Using VASP with PBE, runs for LaHf3Bi5 (P-62m) at different values of pressure are made until the density comes within 0.04 g/cm³ of 8.34 g/cm³. Available settings for the runs: 0, 1.5, 3 and 4.5 GPa, and no others.

The search starts at 4.5 GPa, which gives 8.65 g/cm³. Result too high at this point. It is known that pressure raises the density. Following that, 3 GPa was tried and gave 8.37 g/cm³. Close enough to 8.34 g/cm³. Done after two runs.